Finding the thickness of a film with (10-10) faces that gives AlN (wurtzite) a chosen electron affinity

Using HSEsol in VASP 6.6.1, I searched for the thickness of a film with (10-10) faces at which AlN (wurtzite) has an electron affinity of 2.879 eV, with a tolerance of 0.009 eV. Before these calculations, the structures were relaxed using a different method, PBE. For this part of the report, the only settings that could be modelled were 5.4, 8.1, 10.8 and 13.6 Å.

The search began with a run at 13.6 Å, giving 2.698 eV. The first run used the setting at one end of the available range, and the value it gave was too low. This meant that only the settings on one side of it were left to try, so the next run used 10.8 Å, which gave 2.754 eV. Moving in the same direction but further, to 8.1 Å, gives 2.837 eV. The value moved towards the target without reaching it, so 5.4 Å was tried next and gives 2.877 eV. The result is within the tolerance of the target, so the search finished after four runs.